So, for C (diamond), we're looking for the biaxial strain in the (001) plane where the density comes out at 3.342 g/cm³, within 0.010 g/cm³. Each run is a PBEsol calculation in ABINIT. Here the choice is fixed in advance: a run is possible at 0, +1.2, +2.4 and +3.6 % and at no other setting.

At +1.2 %, the first calculation comes out at 3.485 g/cm³.

We are too high at this point. The physics helps here: stretching a crystal usually lowers its density. So we move to +2.4 %, and that gives 3.414 g/cm³.

If the change were linear, the target would be at about +3.6 %. Nearest to that is +3.6 %, and the run there gives 3.345 g/cm³.

So we are within the tolerance of the target and can stop here.

Now lining up the runs in the order they were made gives the following table.

| strain (%) | density (g/cm³) |
|---|---|
| 1.2 | 3.485 |
| 2.4 | 3.414 |
| 3.6 | 3.345 |